## Matching a wanted volume per atom across crystals of space group R3m

The question here is which of 11 crystals of space group R3m has a volume per atom of 14.415 Å³, within 0.800 Å³. The volume per atom is calculated for one candidate at a time with PBE in VASP.

Each candidate's mean atomic mass is already known and serves as a guide. The values are listed below.

| candidate | mean atomic mass (u) |
|---|---|
| Mg6HgTe7 | 88.5 |
| Ga7SbAs3N3 | 62.6 |
| GeSn2Pb | 129.3 |
| LuYBiP | 126.0 |
| In3B2Sb3As2 | 88.1 |
| MgHfO3 | 50.2 |
| Hg5Te4S | 154.5 |
| TaAlSiC | 62.0 |
| CrCuAsCl | 56.5 |
| Si6Ge3SnC4 | 39.5 |
| Al8Bi4AsP3 | 76.2 |

Earlier results for crystals of space group R3m indicate that a higher mean atomic mass mostly goes with a larger volume per atom, and the workflow uses this to choose among the candidates.

Starting the search, Mg6HgTe7 is calculated first and gives 34.797 Å³.

Since the result lies above the target, a crystal with a lower mean atomic mass is taken next: MgHfO3, at 50.2 u, which gives 14.133 Å³.

Since the result lies within the tolerance around the target of 14.415 Å³, this crystal is the one sought, and the search is complete.